Calculations with PBE in GPAW 26.7.0 are used to locate the biaxial strain in the (001) plane at which the density of Si3Ge4Sn (Pmm2) equals 4.367 g/cm³ to within 0.008 g/cm³. Runs are available only at -1, 0, +1 and +2 %.

A first calculation at 0 % yields 4.307 g/cm³.
Because stretching a crystal usually lowers its density, a value that is too low calls for a move toward -1 %. That run gives 4.362 g/cm³.
The value falls inside the tolerance, and the search ends here.